## Locating a crystal of specified Young's modulus among crystals that contain gallium

The 12 crystals that contain gallium considered here are calculated one at a time with PET-MAD-S 1.6 in UPET, until one gives a Young's modulus of 223.74 GPa within 8.00 GPa.

The table below lists the mean nearest-neighbour distance for each candidate, taken from earlier calculations.

\begin{tabular}{lrr}
\hline
candidate & structure & mean nearest-neighbour distance (Å) \\
\hline
Y6ScGaN8 & P2/m & 2.3556 \\
GaIn4Sb5 & Imm2 & 2.7613 \\
AlGaInBSb4 & Cm & 2.5050 \\
Ga2In4Sb3As3 & Cm & 2.6138 \\
AlGaInAs2P & Cc & 2.4383 \\
ScAlGa2In4N8 & C2 & 1.9943 \\
GaPd3Pb2 & R-3m & 2.7504 \\
Ca2Ga3Pb3 & P-4m2 & 3.2354 \\
Al5GaSb5As & Pmm2 & 2.6057 \\
AlGaAg2S4 & I-4 & 2.3405 \\
BaGaAgF6 & P312 & 2.0397 \\
NbGaN2 & P3m1 & 1.9726 \\
\hline
\end{tabular}

Within crystals that contain gallium, earlier work shows that a lower Young's modulus is mostly found together with a larger mean nearest-neighbour distance, and candidates are chosen accordingly.

For BaGaAgF6, the first candidate, the Young's modulus comes out at 29.41 GPa.

With the result below the target, NbGaN2 follows, having a mean nearest-neighbour distance of 1.9726 Å, which is smaller. Its result is 222.03 GPa.

As the value meets the target of 223.74 GPa within the tolerance, the search ends with this crystal.